We have 12 crystals that contain copper and want one with a Sommerfeld coefficient of 20.7 mJ/(K²·mol of atoms), give or take 0.8 mJ/(K²·mol of atoms). The Sommerfeld coefficient is obtained from PBEsol+DMFT calculations in w2dynamics, for one candidate after another. The crystal structures had been relaxed beforehand with a different method, PBEsol. DMFT describes the paramagnet at 600 K.

We already have the maximum instantaneous d-shell moment for each candidate from previous calculations:

| candidate | max. instantaneous moment of a d shell (μB) |
|---|---|
| CoCu3Pt4O8 (R-3m) | 1.171 |
| AlNiCuIr (Pmmm) | 0.959 |
| Co5Cu3 (R-3m) | 1.651 |
| Co3Ni4Cu (P2/m) | 1.696 |
| Sc2CuO4 (I4/mmm) | 0.807 |
| ZnCu3S4 (P-43m) | 0.540 |
| Ni2CuPt12 (I4/m) | 1.048 |
| NdCuO3 (cubic perovskite) | 0.945 |
| ZnCuS2 (P-4m2) | 0.515 |
| Lu2CuO4 (I4/mmm) | 0.800 |
| Zn3CuS4 (P-43m) | 0.458 |
| Co6CuPd (Pmm2) | 1.649 |

We choose with a rule drawn from earlier results for crystals that contain copper: a larger maximum instantaneous d-shell moment mostly means a larger Sommerfeld coefficient.

The search begins with AlNiCuIr, which gives 1.1 mJ/(K²·mol of atoms). Too low. The next candidate, Co3Ni4Cu, has a larger maximum instantaneous d-shell moment (1.696 μB) and gives 20.4 mJ/(K²·mol of atoms). The search is therefore over: this crystal meets the requirement.